## Finding the pressure that gives InBSbP (R3m) a chosen minimum direct gap

At what pressure does the minimum direct gap of InBSbP (R3m) come to 0.73 eV, within 0.01 eV? I answered this with PBEsol calculations in Elk. For this part of the report, the only settings that could be modelled were 0, 1.5, 3 and 6 GPa.

The first run, at 0 GPa, gives 0.63 eV. The first run used the setting at one end of the available range, and the value it gave was too low. This meant that only the settings on one side of it were left to try, so the next run used 3 GPa, which gave 0.73 eV. Since this is within the tolerance, the search stopped at this point, having taken two runs.